Target: a lattice parameter a of 3.809 Å for HC5SIO (P2_1/c), within 0.030 Å. The pressure is varied in HSE06+D3(BJ) runs with the unnamed code. The only available settings are 0, 1.5, 3, 4.5 and 6 GPa.

The first run, at 6 GPa, gives 3.630 Å. The current result is too low. This points to 3 GPa, because pressure usually shortens the lattice parameters, and the run at 3 GPa gives 3.794 Å. With this result inside the tolerance, the search is complete.